The aim of this search is an elastic constant C12 of 21.2 GPa within 3.0 GPa among 11 crystals with the half-Heusler structure. The elastic constant C12 of each candidate was calculated individually with PBE in VASP. Earlier calculations provide the mean nearest-neighbour distance for each candidate, as listed in the following table.

```
candidate  mean nearest-neighbour distance (Å)
LiMgCd                                    2.82
TiNiSi                                    2.41
LiMgAl                                    2.73
NaLiS                                     2.69
CuPtSb                                    2.66
LiZnN                                     2.13
CaMgGe                                    2.94
LiAgSe                                    2.71
AlInCu                                    2.64
AlNiCu                                    2.42
InAgSn                                    2.98
```

I picked the next candidate using a trend seen in earlier results for crystals with the half-Heusler structure, where those with a larger mean nearest-neighbour distance mostly have a lower elastic constant C12.

1. The elastic constant C12 of LiAgSe, the first candidate, is 36.6 GPa.
2. Since the result exceeds the target, the next candidate has a larger mean nearest-neighbour distance. I took LiMgAl (2.73 Å) and obtained 26.1 GPa.
3. The value is above the target. Moving to a larger mean nearest-neighbour distance, I calculated CaMgGe, whose mean nearest-neighbour distance is 2.94 Å, and found 15.8 GPa.
4. A linear estimate from the last two points gives a mean nearest-neighbour distance of about 2.83 Å, so I chose LiMgCd, whose mean nearest-neighbour distance of 2.82 Å is the nearest among the remaining candidates. This gives 22.4 GPa.

The search therefore ends here, with this crystal as the one sought.